Which thickness of a film with (110) faces gives InP (zinc blende) a mean nearest-neighbour distance of 2.558 Å, within 0.002 Å? Calculations with PBE in VASP 6.6.1 will tell us. Before guessing, remember that the setting can only be 4.2, 8.4, 12.6 and 16.9 Å, because those are the runs we are able to do.

The first run, at 16.9 Å, gives 2.563 Å.
Look at where we started: an end of the range, and the value was already too high. Only one direction is left, so we go to 8.4 Å, which gives 2.554 Å.
Somewhere between 8.4 Å and 16.9 Å the target must be crossed, so we take 12.6 Å and get 2.558 Å.
So we are within the tolerance of the target and can stop here.